This work finds, by BLYP calculations with VASP 6.6.1, the strain along [110] under uniaxial stress for which the maximum zone-centre phonon frequency without LO shift of AlCo (CsCl type) equals 302.4 cm⁻¹ to within 0.5 cm⁻¹. Within this study, simulations are restricted to 0, +0.75, +1.5 and +2.25 %.

A first calculation at 0 % returns 292.3 cm⁻¹. Here the first setting, taken from one end of the range, gave too low a result. Consequently, the search moves to +0.75 %, which gives 295.9 cm⁻¹.

From a straight line through the two latest results, the target lies near +2.10 %. We use +2.25 %, the closest setting, and obtain 302.4 cm⁻¹. The result agrees with the target of 302.4 cm⁻¹ within the tolerance, and the search is complete.